Setting the mean nearest-neighbour distance of AlGa3As2P2 (Cm) through the thickness of a film with (010) faces

The task is set for AlGa3As2P2 (Cm). At which thickness of a film with (010) faces does its mean nearest-neighbour distance come to 2.374 Å, within 0.001 Å? Calculations with MACE-MPA-0 in MACE 0.3.16 are used to answer this. Calculations can be carried out at 4, 6, 8 and 9.9 Å, and at no other settings.

At 9.9 Å, a first value of 2.378 Å is obtained. Too high a value was returned by the first run. That run had been made at an extreme setting. For this reason the remaining candidates all lie on one side, and 6 Å is taken next. The result is 2.364 Å. One result at 6 Å and one at 9.9 Å enclose the target. So the next run is made at 8 Å, giving 2.375 Å. The result is close enough to 2.374 Å, and the search is complete.